Among 12 crystals of space group P3m1, one with a transverse speed of sound of 1.973 km/s, to within 0.080 km/s, is sought. Each candidate is calculated in turn with MACE-MPA-0 in MACE 0.3.16. Below, each candidate is listed with its known mean atomic mass.

```json
[
  {"candidate": "ZrNbWC3", "mean atomic mass (u)": 67.3},
  {"candidate": "Ti3W3C2N4", "mean atomic mass (u)": 64.6},
  {"candidate": "Al2InAs3", "mean atomic mass (u)": 65.6},
  {"candidate": "TiCr3Mo4N8", "mean atomic mass (u)": 43.7},
  {"candidate": "TiRuMo2N4", "mean atomic mass (u)": 49.6},
  {"candidate": "ScCuTe2", "mean atomic mass (u)": 90.9},
  {"candidate": "ZrCrMoN3", "mean atomic mass (u)": 46.9},
  {"candidate": "Zn4TeSe2S", "mean atomic mass (u)": 72.4},
  {"candidate": "Mg6TeS5", "mean atomic mass (u)": 36.1},
  {"candidate": "FeNi2Pt", "mean atomic mass (u)": 92.1},
  {"candidate": "Al2GaB3P6", "mean atomic mass (u)": 28.5},
  {"candidate": "Ge5Sn2C", "mean atomic mass (u)": 76.6}
]
```

Among crystals of space group P3m1, a higher mean atomic mass has mostly gone with a lower transverse speed of sound in earlier results. The search uses this to pick the next candidate. The search starts with ZrCrMoN3, which gives 3.125 km/s. With the value too high, the next candidate is Zn4TeSe2S, with a higher mean atomic mass (72.4 u). It yields 2.142 km/s. A straight line through the last two results puts the target at a mean atomic mass of about 76.8 u. Ge5Sn2C comes nearest among those left, at 76.6 u, and gives 2.374 km/s. Contrary to the rule, Ge5Sn2C leads away from the target. The mean atomic mass alone does not decide the outcome, and the search continues. With the value too high, the next candidate is ScCuTe2, with a higher mean atomic mass (90.9 u). It yields 1.965 km/s. This crystal meets the target of 1.973 km/s, so the search stops here.